The aim is to find the strain along [111] under uniaxial stress at which the uniaxial stress of Si (diamond) reaches 1.6 GPa, within 0.4 GPa. This is determined by a series of PBE calculations in CP2K. Calculations are available only at the following settings: -2, -1, +1 and +2 %.

The first run, at −1 %, gives −1.8 GPa. The result up to this point is too low. Given that more stretching needs more tensile stress, the setting +1 % is examined next. It gives 1.8 GPa. This agrees with the target of 1.6 GPa within the tolerance, and the search ends after two runs. Interpolated between the runs, the setting that gives exactly 1.6 GPa lies near +0.89 %.